### Search over biaxial strain in the (110) plane for a target mean nearest-neighbour distance in BeTe (zinc blende)

The biaxial strain in the (110) plane is sought at which BeTe (zinc blende) has a mean nearest-neighbour distance of 2.438 Å (tolerance 0.001 Å). Runs are done with PBEsol in VASP. No settings other than 0, +1.2, +2.4 and +3.6 % can be run.

At 0 %, the first calculation yields 2.430 Å. The result so far is too low, and stretching a crystal usually moves its atoms apart. On that basis the search continues with +2.4 %, which returns 2.446 Å. Fitting a straight line to the last two results puts the target near +1.2 %. A run at +1.2 %, the nearest available setting, yields 2.438 Å. That meets the target of 2.438 Å within the set tolerance, so no further runs are needed.